PBE+D3(BJ) calculations in GPAW 26.7.0 are used to identify, among 16 point defects in crystals that contain arsenic, a crystal whose change in volume per atom equals -1.7 % within 0.2 %. One candidate is calculated at a time.

Values of the distance to the site's neighbours from earlier calculations are given below for all candidates.

| candidate | crystal structure | defect | mean distance to neighbours (Å) |
|---|---|---|---|
| As2S3 | C2/m | Ge-doped, cell of 30 atoms | 2.52 |
| Ga8As7P | Pm | 6.25% Ge | 2.51 |
| As2Se3 | C2/m | P-doped, cell of 30 atoms | 2.42 |
| GaInAsN | Pmm2 | 25% Si, −2% biaxial strain in the (100) plane | 2.42 |
| Al3Sb2As | P3m1 | 25% Si | 2.49 |
| SbAsF6 | Pm | Ge-doped, cell of 32 atoms | 1.81 |
| AlInAsP | Pmm2 | 25% S | 2.54 |
| AlGa5As6 | P3m1 | Hg-doped, cell of 36 atoms | 2.60 |
| RhAsI | P3m1 | Sn-doped, cell of 27 atoms | 2.61 |
| As4P3Cl3 | Pc | S-doped, cell of 40 atoms | 2.52 |
| In4As3P | Amm2 | 25% Pb | 2.75 |
| AlAsSe2S2 | P-4 | Si-doped, cell of 24 atoms | 2.23 |
| As2Te3 | C2/m | S-doped, cell of 30 atoms | 2.87 |
| Al2AsP | P-4m2 | S-doped, cell of 32 atoms | 2.43 |
| Al2B2AsPN2 | P-6m2 | Se-doped, cell of 32 atoms | 1.93 |
| As4P | Cm | Ge-doped, cell of 30 atoms | 2.53 |

For point defects in crystals that contain arsenic, it is known from earlier results that the change in volume per atom is mostly larger where the distance to the site's neighbours is larger. This relation is applied when candidates are chosen. For Se-doped Al2B2AsPN2, chosen as the starting candidate, the change in volume per atom is found to be -0.6 %. A smaller distance to the site's neighbours is sought next because the value is too high, and Ge-doped SbAsF6, with a distance to the site's neighbours of 1.81 Å, gives -1.6 %. This crystal is therefore the one sought, and the search was ended after two runs.